**In search of the right biaxial strain in the (001) plane: the strain normal to the plane of MgW (Cmmm)**

Calculations with PBE, performed in CP2K, are used to locate the biaxial strain in the (001) plane at which MgW (Cmmm) has a strain normal to the plane of 0.7 %, within 0.1 %. Calculations are available only at the following settings: -1.5, -0.75, +0.75 and +1.5 %.

At +1.5 %, the starting point, the calculation returns -0.7 %. It is well established that a crystal that is stretched in a plane usually gets thinner across it. As the current result was too low, the setting -0.75 % was the sensible next choice, and it returned 0.3 %. On a linear estimate from the last two runs, the target lies near -1.65 %. The nearest setting on offer is -1.5 %, with a result of 0.7 %. With this result inside the tolerance, the search is complete after three runs.